## Finding the pressure at which ZnS (P6_3mc) reaches a target volume per atom

For ZnS (P6_3mc), which pressure brings the volume per atom to 19.15 Å³? We accept a result within 0.07 Å³. Calculations are done with r2SCAN+D3(BJ)-ATM, using the unnamed code. The available settings are 0, 1.5, 3 and 4.5 GPa. No other values can be run.

We start at 1.5 GPa. The result is 19.01 Å³. We try 0 GPa next, because the value is too low and pressure lowers the volume per atom. The run gives 19.36 Å³. No setting meets the target. 0 GPa and 1.5 GPa are neighbours, and 19.15 Å³ lies between their results. Neither result is within the tolerance. The closest is 1.5 GPa, with 19.01 Å³. A straight line between the two results reaches 19.15 Å³ at about 0.9 GPa.